**Which of the crystals that contain potassium reaches a chosen shear modulus**

The task is to find, among 10 crystals that contain potassium, a crystal with a shear modulus of 89.4 GPa within 0.8 GPa. We use PET-MAD-S 1.6+D3(BJ) in UPET and treat the candidates one by one.

Previous calculations provide the mean nearest-neighbour distance of all candidates, and the following table summarizes them.

```
candidate	structure	mean nearest-neighbour distance (Å)
KAgTe	P4/nmm	3.1016
KSbS2	R-3m	2.8756
KYS2	R-3m	2.8577
KLaBr2Cl2	R3m	2.9707
RbK5F6	C2/m	2.6270
KLuS2	R-3m	2.8019
KHgSb	P6_3/mmc	3.0933
Rb2KF3	C2/c	2.7064
KCoO2	R-3m	2.1082
Rb5KF6	C2/m	2.7304
```

The choice of the next candidate follows a trend seen in earlier results for crystals that contain potassium: a larger mean nearest-neighbour distance mostly comes with a lower shear modulus. A first calculation, for KLaBr2Cl2, returns 10.8 GPa. This result is too low, so we turn to a crystal with a smaller mean nearest-neighbour distance: KCoO2, whose mean nearest-neighbour distance is 2.1082 Å. It gives 89.2 GPa. Here the result agrees with the target of 89.4 GPa, which identifies this crystal as the one sought.